**Looking through crystals that contain silicon for a given volume per atom**

We look among 15 crystals that contain silicon for one with a volume per atom of 14.371 Å³, within 0.400 Å³. The volume per atom is calculated with PBE in the unnamed plane-wave code, one candidate after another.

As a guide, the following table lists the known mean atomic mass of each candidate.

| candidate | mean atomic mass (u) |
|---|---|
| VSi2 (Fddd) | 35.70 |
| ZrTi2Ta2Si5 (R3m) | 68.93 |
| TiVSi2Ge2 (F222) | 50.04 |
| NiPtSi2 (Cc) | 77.49 |
| ZrSi3Ge2C2 (P3m1) | 43.10 |
| SiGe3Sn3C (R3m) | 76.76 |
| Co2PdRuSi8 (Pmm2) | 45.84 |
| SiC (zinc blende) | 20.05 |
| NbWSi2 (Pmc2_1) | 83.23 |
| Ni3RuSi4 (Pm) | 48.69 |
| Pt8Si3Ge (P4/mmm) | 143.13 |
| Si5SnC6 (P3m1) | 27.60 |
| Y5Si3H (P6_3/mcm) | 58.87 |
| TiSi2SnO8 (Cmmm) | 29.23 |
| VSiC2 (P-4m2) | 25.76 |

The search is guided by a trend seen in earlier results for crystals that contain silicon, namely that those with a higher mean atomic mass mostly also have a larger volume per atom.

The search opens with Ni3RuSi4, which gives 12.605 Å³. We are below the target, so a crystal with a higher mean atomic mass comes next. For Y5Si3H, with 58.87 u, the value is 21.572 Å³. A linear estimate based on the last two points places the target at a mean atomic mass of roughly 50.69 u. We therefore calculate TiVSi2Ge2, whose mean atomic mass of 50.04 u is closest, and obtain 14.436 Å³. With this value inside the tolerance, the search is complete after three runs, and this crystal is the one sought.